## Target maximum instantaneous d-shell moment within crystals of space group Cmcm: candidate search

Sought is the crystal among 9 crystals of space group Cmcm with a maximum instantaneous d-shell moment of 1.60 μB, within 0.05 μB. The maximum instantaneous d-shell moment is calculated one candidate at a time with PBEsol+DMFT in w2dynamics. Relaxation of the crystal structures had been carried out with PBEsol in advance. DMFT describes the paramagnet at 600 K.

From previous calculations, the maximum lasting d-shell moment is available for each candidate. These values are given below.

| candidate | max. lasting moment of a d shell (μB) |
|---|---|
| MgVO3 | 1.012 |
| VC | 0.078 |
| NiCN2 | 1.698 |
| GdYCuO4 | 0.213 |
| VZnO3 | 1.014 |
| FeCN2 | 3.685 |
| NdAl2Ni | 0.027 |
| VB | 0.050 |
| MnB | 1.070 |

Earlier results for crystals of space group Cmcm show that those with a larger maximum lasting d-shell moment mostly have a larger maximum instantaneous d-shell moment. This is used to guide the choice of candidates. For NdAl2Ni, the first candidate, the maximum instantaneous d-shell moment comes out as 0.98 μB. This is too low, so a crystal with a larger maximum lasting d-shell moment is taken next: MgVO3, with 1.012 μB. It gives 1.58 μB. This matches 1.60 μB within the tolerance, so the search is concluded with this crystal.